This section determines which pressure brings the density of Li2TiMoO6 (P4/mmm) to 3.94 g/cm³ within 0.02 g/cm³, using vdW-DF in SIESTA. Calculations are available only at 0, 5, 10 and 20 GPa.

The first run, at 0 GPa, gives 3.57 g/cm³. It is known that pressure raises the density. Given a result that is too low, the search continued with 10 GPa, which gave 3.76 g/cm³. A straight line through the previous two results crosses the target at about 19.5 GPa. Taking the nearest available setting, 20 GPa, yields 3.93 g/cm³. This satisfies the tolerance around the target 3.94 g/cm³, and the search concludes after three runs.

Every run mentioned above appears in the following table, ordered as the runs were carried out.

```
pressure (GPa),density (g/cm³)
0,3.57
10,3.76
20,3.93
```